Finding the right biaxial strain in the (001) plane for the minimum direct gap of ZrHf2TiO8 (C2/m)

The aim was a minimum direct gap of 4.601 eV for ZrHf2TiO8 (C2/m), within 0.005 eV, by adjusting the biaxial strain in the (001) plane. All runs were G0W0@HSE06 calculations in VASP. For the geometries, I used structures that had been relaxed with HSE06 beforehand. We can run at 0, +0.5, +1 and +1.5 %, but not at anything in between or beyond those.

I started at 0 %, which gave 4.708 eV. The first run used a setting at one end of the range, and its result was too high. That leaves only the settings on one side, so I tried +1 % next, which gave 4.639 eV. Drawing a straight line through the last two results gives about +1.55 % for the target. The closest setting I could use was +1.5 %, and there the result was 4.604 eV. So +1.5 % does the job, giving 4.604 eV against the target of 4.601 eV, and it took three runs.